Finding the biaxial strain in the (111) plane that gives CdS (zinc blende) a target mean nearest-neighbour distance

Aim: find the biaxial strain in the (111) plane at which CdS (zinc blende) has a mean nearest-neighbour distance of 2.546 Å, within 0.001 Å, using PBE in GPAW 26.7.0. The only available settings are -2.25, -1.5, -0.75 and 0 %.

At 0 %, the first run gives 2.562 Å.

The current result is too high. This points to -1.5 %, because stretching a crystal usually moves its atoms apart, and the run at -1.5 % gives 2.545 Å.

The target, 2.546 Å, is reached within tolerance, so the search ends here after two runs.